The goal is an elastic constant C33 of 448 GPa, within 10 GPa. The candidates are 12 crystals that contain aluminium. We compute them one by one using PBEsol in the unnamed code. Here is the formation energy of each candidate. We know these from earlier calculations.

| candidate | formation energy (eV/atom) |
|---|---|
| AlCd2Cu5 (I4/mmm) | −0.0580 |
| AlGaBP3 (P3m1) | −0.2366 |
| ScAlInN3 (P-3m1) | −0.9823 |
| Al3NiRhIr (P4mm) | −0.8862 |
| Al2Ga3InN6 (P31m) | −0.7752 |
| Al5Co4Ru (P4/mmm) | −0.6159 |
| AlRhRuW (P4mm) | −0.4712 |
| Al3Mo2 (I4/mmm) | −0.0873 |
| ScAl2InO6 (R3) | −2.8166 |
| Al4GaN5 (R-3m) | −1.1142 |
| HfAl2 (P6/mmm) | −0.3444 |
| AlFe7 (I4/mmm) | −0.0898 |

We can lean on earlier results for crystals that contain aluminium. In those, the elastic constant C33 is mostly lower where the formation energy is higher. So we pick candidates with that in mind.

The search begins with Al5Co4Ru. Its elastic constant C33 is 342 GPa. Too low. We move to Al4GaN5, whose formation energy is lower at −1.1142 eV/atom. That gives 642 GPa. Draw a straight line through the last two results. It puts the target at a formation energy of about −0.7920 eV/atom. Of the crystals left, Al2Ga3InN6 comes nearest, at −0.7752 eV/atom. It gives 348 GPa. The last two results define a straight line. That line reaches the target near a formation energy of −0.8905 eV/atom. So we take Al3NiRhIr, at −0.8862 eV/atom, and get 249 GPa. The result for Al3NiRhIr moved away from the target. That goes against the rule of thumb. So the formation energy is not all that matters. We fell short. So we pick ScAlInN3, which has a lower formation energy of −0.9823 eV/atom. The result is 449 GPa. This meets 448 GPa within the tolerance. So the search has found its crystal.